Setting the volume per atom of ZrV2 (cubic Laves) by adjustment of the biaxial strain in the (001) plane

The question is at which biaxial strain in the (001) plane the volume per atom of ZrV2 (cubic Laves) reaches 15.94 Å³, to within 0.01 Å³. Calculations with SIESTA at the AM05 level are used to answer it. Calculations are, however, available only at -3.6, -2.4, -1.2 and 0 %, so the answer must be drawn from these settings alone.

The calculation at 0 % returns 16.04 Å³.
−2.4 % is the setting taken next. The reasoning is straightforward: the value is at present too high, and stretching a crystal usually gives it more volume. At −2.4 % the calculation gives 15.93 Å³.
With the target met to within the tolerance, nothing further is required.